We searched for the biaxial strain in the (001) plane at which the density of Ba2TiSnO6 (Fm-3m) equals 6.528 g/cm³ to within 0.020 g/cm³. All runs used PET-OMAD-S as implemented in UPET. Only the settings -2, -1, 0, +1 and +2 % can be computed.

The starting point was 0 %, which gave 6.713 g/cm³. So far the result is too high. It is known that stretching a crystal usually lowers its density. The search therefore moves to +2 %. There the value is 6.537 g/cm³. This lies within the tolerance of the target value. No further runs are needed.